For HfTiPb2O6 (I4/m), the biaxial strain in the (001) plane is sought at which the volume per atom equals 13.09 Å³ within 0.03 Å³. The search uses PBE as implemented in CP2K 2026.2. The set of permitted settings is limited to -1.6, -0.8, 0, +0.8 and +1.6 %, and any run must use one of these.

Run one is made at 0 % and gives 13.35 Å³. It is known that stretching a crystal usually gives it more volume. With the present value too high, the search therefore moves to -1.6 %, which returns 13.11 Å³. This falls within tolerance, so the search is complete after two runs.